For AlGa3As2P2 (Cm), the pressure is adjusted until the minimum direct gap comes to 1.26 eV, within 0.01 eV. The minimum direct gap is calculated with PBEsol in VASP. Runs are available only at 0, 1, 2 and 3 GPa.

The search starts at 0 GPa. The result is 1.22 eV. The starting setting was the most extreme one available. Its value fell short of the target. Settings on the far side do not exist, so the search moved the other way. With 1 GPa, the value is 1.29 eV. The search ends without a match. The target of 1.26 eV falls between the results for 0 GPa and 1 GPa. These are adjacent settings. Neither is within the tolerance. 1 GPa comes closest, at 1.29 eV. Interpolating linearly gives about 0.6 GPa.